# Searching crystals of two elements for a target density

We have 9 crystals of two elements and want one whose density is 4.9 g/cm³, give or take 0.1 g/cm³. We calculate the density for one candidate after another with PBE in GPAW 26.7.0.

The table gives the mean atomic mass of each candidate, which we know from the start:

```
candidate         mean atomic mass (u)
MgSc (CsCl type)                  34.6
CsGa3 (I-4m2)                     85.5
Ba5Al9 (R-3m)                     66.4
V2O5 (C2/c)                       26.0
ZnCu (CsCl type)                  64.5
ZnF2 (rutile)                     34.5
MgSi3 (P-6m2)                     27.1
BaS (CsCl type)                   84.7
SiGe9 (Imm2)                      68.2
```

For crystals of two elements, earlier results tell us something useful: when the mean atomic mass is higher, the density is mostly higher too. So we let the mean atomic mass steer the search.

1. Our first calculation, for MgSc, gives a density of 2.5 g/cm³.
2. The result is below the target, so we go for a higher mean atomic mass. With SiGe9, at 68.2 u, we get 4.8 g/cm³.

SiGe9 gives 4.8 g/cm³, which meets the target of 4.9 g/cm³ after two runs.